I ask at which share of Al replaced by Ga the density of AlAs (zinc blende) reaches 4.34 g/cm³, within 0.07 g/cm³, and answer this with MACE-MPA-0 calculations in MACE 0.3.16. The settings available to me were 0, 25, 50, 75 and 100 %, and I have no results in between.

My first run, at 75 %, gives 4.71 g/cm³. The value lies above the target. With only one point I cannot tell the direction, so I try 100 % next and obtain 5.08 g/cm³.

Drawing a straight line through the two most recent results, I place the target at about 50 %. The calculation at 50 %, the closest setting available, yields 4.34 g/cm³. The result agrees with 4.34 g/cm³ within the tolerance, which concluded the search. In total I made three runs.

The following table collects these runs in the order I made them.

| share replaced (%) | density (g/cm³) |
|---|---|
| 75 | 4.71 |
| 100 | 5.08 |
| 50 | 4.34 |